Which of 14 crystals that contain copper has a maximum zone-centre phonon frequency without LO shift of 490.1 cm⁻¹, within 10.0 cm⁻¹? To answer this, MACE-MPA-0 calculations in MACE were run for one candidate at a time. For reference, the candidates' mean nearest-neighbour distances from earlier calculations were as follows.

```
candidate           mean nearest-neighbour distance (Å)
Cu3Pt (Cu3Au type)                                 2.64
CuS (P4_2/mmc)                                     2.30
Ta2Al3Cu (R-3m)                                    2.61
Ni4CuPdSn2 (R-3m)                                  2.56
Al4CuRu (P4/mmm)                                   2.53
In5Cu6Ag (P3m1)                                    2.66
YCuSO (Pmm2)                                       2.19
ZrCuN2 (R-3m)                                      2.22
ZnCu2PbSe4 (I-42m)                                 2.48
La2CuAgSi2 (P-6m2)                                 2.74
Al2Cu3Ru3 (R-3m)                                   2.56
CoCu3 (R-3m)                                       2.53
CaCuTeO (Pmmm)                                     2.42
CuScO2 (P6_3/mmc)                                  1.91
```

Earlier results for crystals that contain copper showed that those with a larger mean nearest-neighbour distance mostly had a lower maximum zone-centre phonon frequency without LO shift. This trend guided the choice of candidates. First, Cu3Pt was calculated. Its maximum zone-centre phonon frequency without LO shift came out as 214.3 cm⁻¹. The result lay below the target. The next candidate, ZrCuN2, had a smaller mean nearest-neighbour distance (2.22 Å) and gave 490.9 cm⁻¹. With this result inside the tolerance, the crystal was identified and no further candidates were examined. The search used two runs.